Among 12 films with (11-20) faces, we look for one with a surface energy of 0.42 J/m², to within 0.09 J/m². Each candidate is calculated in turn, with PBE in the unnamed plane-wave code.

For reference, these are the mean nearest-neighbour distances of the candidates from earlier calculations.

```
candidate            crystal structure    film  mean nearest-neighbour distance (Å)
GaAlN2(11-20)                     P3m1   6.3 Å                                 1.85
NbMoN2(11-20)                     P3m1   7.3 Å                                 2.10
Zn2Hg2TeSe2S(11-20)                R3m   6.4 Å                                 2.48
AlGaPN(11-20)                      R3m   5.2 Å                                 1.93
ZnSe(11-20)                   wurtzite   8.1 Å                                 2.42
In2PN(11-20)                      P3m1   7.8 Å                                 2.23
MgZn3Se2S2(11-20)                 P3m1   6.0 Å                                 2.37
GaInSe3(11-20)                     R3c  10.2 Å                                 2.46
GaInAsP(11-20)                     R3m  10.4 Å                                 2.44
BN(11-20)                     wurtzite  10.2 Å                                 1.52
Cs2O(11-20)                       R-3m  10.7 Å                                 2.71
Ni3Ir(11-20)                      R-3m   5.2 Å                                 2.40
```

Among films with (11-20) faces, a larger mean nearest-neighbour distance mostly goes with a lower surface energy, according to earlier results. That helps us pick the next candidate.

Starting with AlGaPN(11-20), we get 0.62 J/m². Since the result is above the target, we pick NbMoN2(11-20), with a larger mean nearest-neighbour distance of 2.10 Å. Result: 2.47 J/m². For NbMoN2(11-20), the value went the wrong way despite the rule of thumb. Clearly the mean nearest-neighbour distance does not decide everything, and the search continues. Since the result is above the target, we pick Cs2O(11-20), with a larger mean nearest-neighbour distance of 2.71 Å. Result: 0.15 J/m². Below the target, so we choose Zn2Hg2TeSe2S(11-20), whose mean nearest-neighbour distance of 2.48 Å is smaller, and obtain 0.13 J/m². Zn2Hg2TeSe2S(11-20) does not follow the rule of thumb, as its result lies further from the target. So the mean nearest-neighbour distance alone does not settle it, and we continue. Since the result is below the target, we pick MgZn3Se2S2(11-20), with a smaller mean nearest-neighbour distance of 2.37 Å. Result: 0.35 J/m². This crystal meets the target, and we stop after five runs.